### Finding the right biaxial strain in the (010) plane for a chosen volume per atom in ScNb2AlO8 (C222)

The question here is which biaxial strain in the (010) plane brings the volume per atom of ScNb2AlO8 (C222) to 12.864 Å³, within 0.020 Å³. We answer it with PET-OMat-S calculations in UPET. Results can be obtained for 0, +1.2, +2.4 and +3.6 % and nothing in between.

To begin with, a run at 0 % gives 12.755 Å³.

Physics gives a clear hint here, since stretching a crystal usually gives it more volume. As the value so far is too low, the next step is +2.4 %, which yields 12.973 Å³.

A straight line through the last two runs reaches the target at about +1.2 %. The nearest available setting is +1.2 %, which gives 12.860 Å³.

That is close enough, and the search ends.